Goal: find the pressure at which ZrHfSi2O8 (I-4m2) has a lattice parameter c of 5.945 Å within 0.003 Å, using r2SCAN calculations in the unnamed plane-wave code. At settings other than 0, 3, 6 and 12 GPa, no runs can be done.

First run: 3 GPa, giving 5.963 Å. It is known that pressure usually shortens the lattice parameters. With the current value too high, that points to 6 GPa, and the run there gives 5.946 Å. The target of 5.945 Å is met within the tolerance, and the search is complete after two runs.